This search asks at which biaxial strain in the (001) plane the volume per atom of VAg3O4 (C2/c) reaches 14.66 Å³, within 0.03 Å³. r2SCAN calculations in VASP answer it. Runs exist only at the following settings: -1.5, 0, +1.5 and +3 %.

We start at 0 % and obtain 14.45 Å³. Because the value is too low and stretching a crystal usually gives it more volume, the search chooses +3 % next. That run returns 14.88 Å³. The last two runs, joined by a straight line, point to about +1.5 %. The closest available setting, +1.5 %, gives 14.66 Å³. This value falls within the tolerance of the target, so the search ends here after three runs.